**Finding the biaxial strain in the (0001) plane that gives ZnS (P6_3mc) a chosen volume per atom**

The biaxial strain in the (0001) plane is varied for ZnS (P6_3mc). The aim is a volume per atom of 19.81 Å³, with a tolerance of 0.03 Å³. UPET computes each run with PET-OMat-S. The available settings are -2.25, -1.5, -0.75 and 0 %. No others can be used.

At 0 %, the first run yields 20.22 Å³. The value so far is too high. We know that stretching a crystal usually gives it more volume. The next setting is therefore -1.5 %. It gives 19.79 Å³. The target of 19.81 Å³ is met within the tolerance. The search stops here. Between the runs, the value would be exactly 19.81 Å³ near -1.430 %.